The goal is the biaxial strain in the (11-20) plane at which Zn2SeS (P3m1) has a volume per atom of 22.74 Å³, to within 0.04 Å³. Each run uses PET-OMat-S in UPET. The available settings are 0, +1, +2 and +3 %. No others can be computed.

We start at 0 % and get 21.89 Å³.

So far the result is too low. We know that stretching a crystal usually gives it more volume. That points to +1 %, which gives 22.17 Å³.

By a linear estimate, the target lies at about +3.0 %. The closest available setting is +3 %, and it gives 22.76 Å³.

That is within the tolerance, so no further run is needed. Total: three runs.